### Biaxial strain in the (0001) plane needed for a chosen minimum direct gap in AlSb (wurtzite)

I look for the biaxial strain in the (0001) plane that gives AlSb (wurtzite) a minimum direct gap of 0.775 eV, within 0.030 eV. Method: WC, run in FLEUR. All structures had been relaxed with PBEsol first. The available settings are 0, +0.8, +1.6 and +2.4 %, and nothing in between.

I start at +1.6 %. It gives 0.706 eV. Below the target. To find the direction, I add a run at +2.4 %. It gives 0.525 eV.

The last step moved away from the target. So I try +0.8 %, on the other side. Result: 0.836 eV. There is no setting to report. The target sits between the results for the adjacent settings +0.8 % and +1.6 %, and neither is close enough. Of the two, +0.8 % is closer (0.836 eV). On a straight line between them, 0.775 eV corresponds to about +1.18 %.